The aim is to find the biaxial strain in the (0001) plane at which the volume per atom of CdSe (wurtzite) reaches 30.003 Å³, to within 0.080 Å³. The volume per atom is calculated with PBE in GPAW. Calculations are available only at the following settings: -2.4, -1.2, 0, +1.2 and +2.4 %.

A first calculation at 0 % gives 29.585 Å³. The next run uses +2.4 % and gives 30.409 Å³. This choice follows from the value so far being too low, since stretching a crystal usually gives it more volume. A linear estimate based on the last two runs gives about +1.2 %. Taking the nearest available setting, +1.2 %, the result is 29.999 Å³. That is close enough to 30.003 Å³, and no further runs are made. In total three runs were needed.